The target was a maximum zone-centre phonon frequency without LO shift of 415 cm⁻¹, within 10 cm⁻¹, and the candidates were 12 crystals that contain phosphorus. I calculated them one at a time with PBEsol in the unnamed code. I started from the mean nearest-neighbour distance values that earlier calculations had produced for the candidates:

| candidate | structure | mean nearest-neighbour distance (Å) |
|---|---|---|
| GePbP2 | I-42d | 2.47 |
| TaNbP2 | Cm | 2.51 |
| In5AsP4 | I-4 | 2.55 |
| GaBP2 | R3m | 2.07 |
| Al5GaP3N3 | P3m1 | 2.04 |
| TaNbP2 | P-6 | 2.43 |
| In4BSb2P3 | Cm | 2.39 |
| Ga2InP3 | I-4m2 | 2.39 |
| Al3SbAsP | P3m1 | 2.45 |
| Ga3PN2 | Cmc2_1 | 2.03 |
| CsP4F13 | I-4 | 1.74 |
| Al2InAsP2 | P3m1 | 2.40 |

In earlier results for crystals that contain phosphorus, the maximum zone-centre phonon frequency without LO shift was mostly lower when the mean nearest-neighbour distance was larger, which I used to pick the next candidate.

I started with GePbP2, which gave 373 cm⁻¹.

That was too low, so I took a crystal with a smaller mean nearest-neighbour distance next: Al2InAsP2, with a mean nearest-neighbour distance of 2.40 Å. It gave 428 cm⁻¹.

The last two points, on a straight line, pointed to a mean nearest-neighbour distance of about 2.42 Å. Among the remaining crystals, TaNbP2 (P-6) with 2.43 Å was closest. It gave 415 cm⁻¹.

With this crystal inside the tolerance, the search was complete after three runs.